We look for the strain along [0001] under uniaxial stress at which the volume per atom of NbN (WC type) reaches 10.71 Å³, within 0.01 Å³, and answer this with PBEsol calculations in VASP. We restrict the search to -1, 0, +1 and +2 %, since the setup allows runs at these settings only.

Our first run uses 0 % and returns 10.64 Å³.

The current value is too low, and stretching a crystal usually gives it more volume. The next run therefore uses +1 % and returns 10.71 Å³. The result matches 10.71 Å³ within the tolerance, and the search stops after two runs.